One candidate at a time, the Debye temperature is calculated with PBEsol in GPAW until one of 10 crystals that contain lutetium gives 435.3 K within 10.0 K. Known mean nearest-neighbour distance per candidate, taken from previous calculations:

| candidate | mean nearest-neighbour distance (Å) |
|---|---|
| LaLuO3 (P3m1) | 2.2691 |
| LuScP2O8 (I-4m2) | 1.6632 |
| LuYCo6B4 (P6/mmm) | 2.1883 |
| LuGa3 (Cu3Au type) | 2.9301 |
| LuZnAgP2 (P3m1) | 2.5276 |
| LuBO3 (R-3c) | 1.5521 |
| LuTlCu2 (Heusler) | 2.8132 |
| LaLuO3 (P-6m2) | 2.2881 |
| LuTaO4 (Cmmm) | 2.0160 |
| LuNiSb (half-Heusler) | 2.6736 |

Earlier results for crystals that contain lutetium show that a larger mean nearest-neighbour distance mostly goes with a lower Debye temperature. This guides the choice of the next candidate. Starting with LuGa3, the Debye temperature comes out as 286.1 K. Since the value is below the target, LaLuO3 (P-6m2) follows, with its smaller mean nearest-neighbour distance of 2.2881 Å. It gives 314.7 K. Being below the target, this result points to a crystal with a smaller mean nearest-neighbour distance. LuTaO4, whose mean nearest-neighbour distance is 2.0160 Å, gives 440.4 K. That matches the target within tolerance. The search ends with this crystal.